The question is which of 14 films with (100) faces has an ionisation energy of 6.551 eV, within 0.100 eV. To answer it, the ionisation energy is calculated with LDA in VASP 6.6.1, one candidate after the other. Structural relaxation was done beforehand, with PBEsol. For each candidate, the band gap is already available from earlier calculations.

\begin{tabular}{lrrr}
\hline
candidate & crystal structure & film & band gap (eV) \\
\hline
TaAlO4(100) & C2/m & 17.4 Å & 3.6 \\
GeSn2C(100) & Pmn2\_1 & 7.8 Å & 0.3 \\
LaAgSO(100) & P4/nmm & 8.1 Å & 1.2 \\
Al4GaAs5(100) & Imm2 & 8.0 Å & 1.1 \\
AlIn2P3(100) & I-4m2 & 8.1 Å & 1.2 \\
ZrTiO4(100) & C2/m & 18.2 Å & 3.0 \\
ZrO2(100) & Pca2\_1 & 5.3 Å & 3.7 \\
PbClF(100) & P4/nmm & 8.1 Å & 3.7 \\
Zn3CdHgSe5(100) & Imm2 & 8.2 Å & 1.1 \\
TiO2(100) & P4\_2/mnm & 11.5 Å & 2.0 \\
Ga3AsP2(100) & I-4m2 & 3.9 Å & 1.6 \\
AlPS4(100) & I-4 & 8.3 Å & 1.9 \\
GaIn2As3(100) & I-4m2 & 6.3 Å & 0.2 \\
Pb5Te2Se3(100) & C2/m & 12.7 Å & 0.9 \\
\hline
\end{tabular}

Earlier results indicate that, for films with (100) faces, the ionisation energy is mostly higher where the band gap is larger. The choice of candidates follows this pattern.

1. We start with PbClF(100), which gives 6.952 eV.
2. Too high. A smaller band gap should help, so TaAlO4(100) (3.6 eV) comes next and yields 7.936 eV.
3. The rule of thumb did not hold for TaAlO4(100), whose result lies further from the target. The band gap alone does not decide the outcome, and the search continues. To bring the value down, the search moves to a smaller band gap. With 1.9 eV, AlPS4(100) is chosen, and it gives 6.584 eV.

The result is close enough to 6.551 eV, so this crystal is the one the search was looking for.